Search among point defects in crystals that contain hafnium for a target defect formation energy

Among 8 point defects in crystals that contain hafnium, one with a defect formation energy of 4.36 eV (tolerance 0.20 eV) is sought. Candidates are calculated one by one using PBEsol in the unnamed plane-wave code.

Table of maximum shifts of a host atom for all candidates, taken from earlier calculations:

| candidate | crystal structure | defect | max. shift of a host atom (Å) |
|---|---|---|---|
| Hf5TaCN5 | P3m1 | N vacancy (site 3 of 5), cell of 35 atoms | 0.073 |
| Hf2SiGeTe2 | P-4m2 | Ge-on-Si antisite, cell of 24 atoms | 0.030 |
| Sr2HfTiO6 | I4/m | Ti vacancy, cell of 39 atoms | 0.153 |
| ZrHfCO | R3m | Zr-on-Hf antisite, cell of 28 atoms | 0.053 |
| Hf2SeS3 | – | S vacancy (site 1 of 3), sheet, cell of 35 atoms | 0.401 |
| Ca4ZrHf3S12 | Pm | S vacancy (site 7 of 12), cell of 39 atoms | 0.355 |
| HfFeGe | P-62m | Ge vacancy (next to 6 Fe and 3 Hf), cell of 26 atoms | 0.597 |
| MgHf2IN3 | P4/mmm | N vacancy (6-fold site), cell of 27 atoms | 0.240 |

In earlier results for point defects in crystals that contain hafnium, maximum shifts of a host atom and defect formation energies mostly moved in the same direction: a larger maximum shift of a host atom, a higher defect formation energy. This trend guides the selection here.

The search begins with the Ge-on-Si antisite in Hf2SiGeTe2, for which the result is 0.09 eV.

The value falls short of the target. Next is the Ti vacancy in Sr2HfTiO6, which has a larger maximum shift of a host atom (0.153 Å). Result: 16.22 eV.

Linear estimate from the last two points: maximum shift of a host atom about 0.063 Å. The closest remaining candidate is the N vacancy in Hf5TaCN5, at 0.073 Å, which yields 3.21 eV.

Result of three runs: the target of 4.36 eV was not reached. According to the data collected and the rule used to choose candidates, the wanted crystal should have its maximum shift of a host atom between 0.073 Å and 0.153 Å. No untried candidate lies in that interval. The nearest value was 3.21 eV, for the N vacancy in Hf5TaCN5.